Selecting the strain along [11-20] under uniaxial stress for a given volume per atom in CdS (wurtzite)

At which strain along [11-20] under uniaxial stress does the volume per atom of CdS (wurtzite) come to 26.068 Å³, within a tolerance of 0.010 Å³? Calculations with SevenNet-l3i5, carried out in SevenNet, are used to answer this. Runs were possible at -2.4, -1.6, -0.8 and 0 % only, and the discussion below is confined to these settings.

The first calculation, at 0 %, gives 26.234 Å³. At -0.8 %, the calculation gives 26.174 Å³. This setting was selected because the preceding value was too high and because stretching a crystal usually gives it more volume. The straight line defined by the last two results crosses the target at roughly -2.21 %. The run at -2.4 %, the nearest setting, gives 26.037 Å³. The target falls between the values obtained at -2.4 % and at -0.8 %. A run at -1.6 %, lying between them, yields 26.108 Å³. No available setting reproduces the target of 26.068 Å³ within the tolerance. The target lies between the results for the neighbouring settings -2.4 % and -1.6 %, yet neither is sufficiently close. The nearer of the two is -2.4 %, with 26.037 Å³, and a linear interpolation between the two results reaches the target at approximately -2.05 %.